### Searching crystals of space group R3m for a chosen minimum direct gap

One by one, 13 crystals of space group R3m are calculated with PBEsol in the unnamed code, with the goal of finding a minimum direct gap of 0.65 eV within 0.08 eV. Each candidate's volume per atom is known from earlier calculations. These values are shown below.

| candidate | volume per atom (Å³) |
|---|---|
| Mg2Zn3S5 | 20.5 |
| Zn5Te3S2 | 24.3 |
| GaIn4P5 | 24.3 |
| Zn3GaInO6 | 11.7 |
| ZrSi2N4 | 10.4 |
| Al4GaAsP4 | 20.9 |
| ZnCd4Te4Se | 31.6 |
| Pb5Te2Se2S | 29.7 |
| BaSrHf2O6 | 14.1 |
| Be3CdSeS3 | 17.1 |
| YSc2In2N5 | 12.3 |
| GaAl3As4 | 22.8 |
| CaSbCN | 22.6 |

Among crystals of space group R3m, a larger volume per atom has mostly gone together with a smaller minimum direct gap in earlier results, and the search makes use of this.

The search starts with Mg2Zn3S5, whose minimum direct gap is found to be 2.28 eV. This is too high, so a crystal with a larger volume per atom is chosen next: ZnCd4Te4Se, with a volume per atom of 31.6 Å³. It gives 0.39 eV. Drawing a straight line through the two most recent results, the target corresponds to a volume per atom of roughly 30.1 Å³. Of the candidates left, Pb5Te2Se2S (29.7 Å³) is nearest, and its result is 0.38 eV. The result for Pb5Te2Se2S moved away from the target, against the rule of thumb, so the volume per atom is evidently not all that matters. The search continues. Being below the target, this result leads us to Zn5Te3S2, which has a smaller volume per atom of 24.3 Å³. The calculation returns 0.30 eV. Against the guiding tendency, Zn5Te3S2 ends up further from the target, a reminder that the volume per atom is not all that counts. We carry on. As the value is too low, the next candidate should have a smaller volume per atom. For CaSbCN, with 22.6 Å³, the calculation gives 0.69 eV. This crystal is therefore the one being looked for, and the search stops.